### Setting biaxial strain in the (0001) plane to reach a chosen volume per atom in Al3Cu2 (P-3m1)

At which biaxial strain in the (0001) plane does the volume per atom of Al3Cu2 (P-3m1) reach 14.9 Å³, within 0.1 Å³? This is determined here through PBEsol calculations in the unnamed code. The admissible settings are limited to -2, -1, 0, +1 and +2 %.

The first run, at 0 %, gives 14.5 Å³. At this stage the result is too low. It is known that stretching a crystal usually gives it more volume. The search therefore moves to +2 %, where the value is 15.0 Å³. The target is thereby reached within the tolerance, which ends the search after a total of two runs. By interpolation, a value of precisely 14.9 Å³ corresponds to roughly +1.60 %.